The goal is to find, among 10 films with (110) faces, one with an ionisation energy of 6.016 eV to within 0.050 eV. We compute the ionisation energy candidate by candidate, using HSE06 in VASP. Before any of these calculations, the crystal structures had been relaxed with PBE, which is another method.

From earlier calculations we already know the band gap of each candidate:

\begin{tabular}{lrrr}
\hline
candidate & crystal structure & film & band gap (eV) \\
\hline
GaCuTe2(110) & I-42d & 8.6 Å & 1.672 \\
MgZn2O3(110) & Cmc2\_1 & 9.7 Å & 3.471 \\
ZnSe(110) & zinc blende & 6.1 Å & 2.924 \\
SiGe(110) & zinc blende & 15.8 Å, H-capped & 1.534 \\
Al3PN2(110) & Cmc2\_1 & 5.0 Å & 2.866 \\
K6BrCl5(110) & P2/m & 11.8 Å & 4.498 \\
InN(110) & zinc blende & 3.6 Å & 1.975 \\
MgTe(110) & zinc blende & 6.9 Å & 3.072 \\
GaP(110) & zinc blende & 5.8 Å & 1.121 \\
InAgSe2(110) & I-42d & 4.4 Å & 2.738 \\
\hline
\end{tabular}

Going by earlier results for films with (110) faces, those whose band gap is larger mostly have an ionisation energy that is higher. That steers the next pick. We start with MgTe(110), whose ionisation energy comes out as 6.244 eV. That is too high, so a crystal with a smaller band gap comes next: Al3PN2(110), with a band gap of 2.866 eV. It gives 6.438 eV. Here the rule of thumb fails, since Al3PN2(110) ends up further from the target, so something besides the band gap plays a part. Since the value is too high, we turn to InN(110), with a smaller band gap of 1.975 eV. The result is 6.042 eV. This is the crystal that meets 6.016 eV, and we stop.